Setting the density of CuAg2Sn (P2_1/m) by varying the biaxial strain in the (100) plane

The aim is a density of 9.995 g/cm³ for CuAg2Sn (P2_1/m), within 0.020 g/cm³. The biaxial strain in the (100) plane required is searched for with LDA in CP2K 2026.2. No settings other than 0, +1.5, +3 and +4.5 % were considered in the runs.

The search is started at 0 %, which gives 10.055 g/cm³.

So far the value is too high. +1.5 % is tried next, since stretching a crystal usually lowers its density. It gives 9.946 g/cm³. The results for the neighbouring settings 0 % and +1.5 % bracket the target of 9.995 g/cm³, and no setting in between is available. Neither is within the tolerance. +1.5 % is closest, with 9.946 g/cm³. By linear interpolation the target corresponds to about +0.8 %.